Search over strain along [001] under uniaxial stress for a target electronic permittivity of NaAgO (I4/mmm)

The question was at which strain along [001] under uniaxial stress the electronic permittivity of NaAgO (I4/mmm) reached 4.499, within 0.004. I answered it with calculations using PBE in VASP. The calculations could only be run at -2, -1, 0, +1 and +2 %.

At +2 %, the first result was 4.419. The result from the first run, made at an end setting, was too low. Because no setting existed past that end, the search could only continue in one direction, and 0 % gave 4.461.

From a linear estimate based on the last two runs, the target lay at about −1.8 %. I used −2 %, the nearest setting available, and got 4.501. The result was within the tolerance, which ended the search after three runs.